## The share of Zn replaced by Mg at which ZnO (zinc blende) reaches a target Young's modulus

For ZnO (zinc blende), we search for the share of Zn replaced by Mg that gives a Young's modulus of 86 GPa within 1 GPa. The calculations use rigid-ion Morse in LAMMPS 22 Jul 2025. Calculations are possible at 0, 25, 50, 75 and 100 % and at no intermediate or further settings.

We start at 0 % and obtain 105 GPa. A first result above the target at the outermost setting leaves only one direction open. The search therefore turns to 50 % and finds 94 GPa. A straight line through the two latest results crosses the target near 86 %. We therefore calculate at 75 %, the nearest setting, and get 88 GPa. Continuing in the same direction, we calculate at 100 % and get 83 GPa. The search ends without a match. Between 75 % and 100 % the results pass 86 GPa, but neither is close enough. The best of them is 75 %, which gives 88 GPa. Interpolating linearly between the two results gives roughly 85 % for the target.